We look for the biaxial strain in the (001) plane at which LaTiSi2 (Pmn2_1) has a mean nearest-neighbour distance of 2.6324 Å, within 0.0010 Å, using PBEsol calculations in CP2K 2026.2. Calculations are available only at the following settings: -0.5, 0, +0.5 and +1 %.

The first run, at 0 %, gives 2.6296 Å.

So far the result is too low. It is known that stretching a crystal usually moves its atoms apart. The search therefore continues with +0.5 % and obtains 2.6350 Å.

Neither 0 % nor +0.5 % gives a result within the tolerance, although the target of 2.6324 Å falls between them and no setting lies in between. Of the two, +0.5 % comes closer, with 2.6350 Å. A straight line through both results meets the target at roughly +0.26 %.